Target density for Zr2Hf3N5 (R-3m): search over strain along [010] under uniaxial stress

The strain along [010] under uniaxial stress is sought at which Zr2Hf3N5 (R-3m) has a density of 11.126 g/cm³, to within 0.020 g/cm³. The density is calculated with PBE using VASP. Runs can be performed at -3, -1.5, 0, +1.5 and +3 %, and at no other setting.

Starting at -3 %, the calculation returns 11.193 g/cm³. It is known that stretching a crystal usually lowers its density. As the value was too high, the search moved to 0 %, and the result was 11.042 g/cm³. The linear estimate from the last two runs is about -1.7 %. The run is made at -1.5 %, the nearest available setting, and gives 11.117 g/cm³. This meets the target within the tolerance. In total, three runs were needed.